Which share of Nb replaced by V brings the density of YNb6Sn6 (P6/mmm) to 7.65 g/cm³, within 0.03 g/cm³? Calculations with PBE, carried out in VASP 6.6.1, settle this. Only the settings 0, 16.7, 66.7, 83.3 and 100 % can be computed.

Starting at 16.7 %, we obtain 7.98 g/cm³. The first result is too high. A second run at 0 % is needed to see the trend, and it gives 8.06 g/cm³.

The last two runs define a straight line. It meets the target at roughly 86 %, so the next run is at 83.3 %. The value is 7.64 g/cm³. This value is close enough to the target of 7.65 g/cm³. No further run is needed.